Problem: determine the pressure that gives TiPbSO2 (P4/mmm) a volume per atom of 15.40 Å³ ± 0.05 Å³. Method: PET-OMat-S, as run in UPET. The setting can take only the values 0, 2.5, 5 and 7.5 GPa, and each run uses one of these.

At 0 GPa, the starting point, the result is 15.75 Å³. The current value is too high, and pressure lowers the volume per atom. Accordingly, 2.5 GPa is chosen next. It gives 15.40 Å³. This agrees with the target of 15.40 Å³ to within the tolerance, which ends the search after two runs.